# Pressure required for a given lattice parameter b of Mg2SiO4 (Pnma)

At what pressure does the lattice parameter b of Mg2SiO4 (Pnma) equal 5.9275 Å to within 0.0050 Å? This is determined by PBEsol calculations in GPAW. Only the settings 0, 1.5, 3, 4.5 and 6 GPa can be computed.

Run 1: at 0 GPa, result 5.9956 Å. It is known that pressure usually shortens the lattice parameters. With the present value too high, the next run uses 3 GPa and gives 5.9480 Å. The linear estimate based on the last two runs is 4.3 GPa. At 4.5 GPa, the nearest setting available, the result is 5.9258 Å. The result lies within the tolerance, so the search ends here.